# Target band gap within a set of sheets that contain bromine

Which of 13 sheets that contain bromine has a band gap of 2.5 eV, within 0.1 eV? We calculate the band gap for one candidate at a time, with PBE in GPAW. The mean nearest-neighbour distance of each candidate is known from earlier calculations:

| candidate | mean nearest-neighbour distance (Å) |
|---|---|
| CdIBr | 2.906 |
| MgSnBr6 | 2.664 |
| TaAsBr | 2.626 |
| Mg2Br3Cl | 2.627 |
| TiCdBrCl5 | 2.418 |
| Ca2CuBr2O2 | 2.416 |
| ZrHfAs2Br2 | 2.690 |
| GeSnBrN | 2.229 |
| BiSbI3Br3 | 2.931 |
| VBrN | 2.178 |
| MgSnI5Br | 2.826 |
| Sr3CaCd4Br16 | 2.864 |
| Zr2BrN2Cl | 2.375 |

Earlier results show that for sheets that contain bromine the mean nearest-neighbour distance and the band gap mostly rise together: a larger mean nearest-neighbour distance, a larger band gap. The choice follows this rule.

The first candidate is ZrHfAs2Br2, with a band gap of 0.0 eV.

Too low. We move to a larger mean nearest-neighbour distance and take BiSbI3Br3 (2.931 Å), which gives 2.4 eV.

That matches the target of 2.5 eV, so this crystal is the one sought. The search ends after two runs.